### Which of the crystals of space group I-42d has the wanted volume per atom

The search covers 12 crystals of space group I-42d. The goal is a volume per atom of 28.47 Å³, within 0.50 Å³. Each candidate is calculated in turn with PBE+D3(BJ) in GPAW. The mean atomic mass of each candidate is already known:

```
candidate  mean atomic mass (u)
CdSiAs2                   72.58
GaAgTe2                  108.20
AgInTe2                  119.47
CdGeAs2                   83.72
CdSnAs2                   95.24
HfS2                      80.87
AlCuSe2                   62.12
GeS2                      45.58
ZnGeAs2                   71.96
MgCdTe2                   97.98
NaS2                      29.04
SnS2                      60.94
```

Earlier results for crystals of space group I-42d show that a higher mean atomic mass mostly goes with a larger volume per atom. This guides the choice among the candidates.

1. The first calculation, for AlCuSe2, gives 21.48 Å³.
2. The result lies below the target. Next is GaAgTe2, with a higher mean atomic mass of 108.20 u. It gives 30.09 Å³.
3. A straight line through the last two results puts the target at a mean atomic mass of about 99.53 u. Of the candidates left, MgCdTe2 is closest, at 97.98 u. It gives 33.51 Å³.
4. MgCdTe2 moved the result the wrong way despite its mean atomic mass. The mean atomic mass does not decide everything. The search continues. To bring the value down, we choose a crystal with a lower mean atomic mass, namely CdSiAs2 (72.58 u). The result is 23.77 Å³.
5. By a straight line through the last two results, the target lies near a mean atomic mass of 84.84 u. CdGeAs2 comes closest among the rest (83.72 u) and gives 25.20 Å³.
6. This is below the target. A candidate with a higher mean atomic mass is needed, and CdSnAs2 (95.24 u) is chosen. It gives 28.15 Å³.

This is the crystal that was sought. The search ends.